The question addressed is at which pressure the volume per atom of BaMgSe2 (R-3m) comes to 27.3 Å³, within 0.1 Å³. It is answered with MACE-MPA-0 calculations in MACE. The available settings are limited to 0, 2, 4 and 6 GPa.

A value of 28.4 Å³ results from the initial run at 0 GPa. The value obtained so far is too high. Since pressure lowers the volume per atom, 2 GPa was run next, and 27.3 Å³ was obtained. This is within the tolerance, and the search ends after two runs.